Target for AlAs (wurtzite): mean nearest-neighbour distance of 2.4398 Å, tolerance 0.0006 Å. The setting varied is shear strain between [0001] and [11-20]. Calculations use LDA in VASP. Runs are possible only at 0, +1.5, +3 and +4.5 %.

Run 1: +4.5 %, result 2.4334 Å. Starting at an end of the range gave a value that was too low. That leaves settings on one side only. The next run uses +1.5 % and gives 2.4386 Å. Moving further in the same direction, to 0 %: 2.4416 Å. Result of the search: no setting fits. The neighbours 0 % and +1.5 % bracket 2.4398 Å, but both lie outside the tolerance. Closest is +1.5 % with 2.4386 Å. A straight line through both results crosses 2.4398 Å at roughly +0.9 %.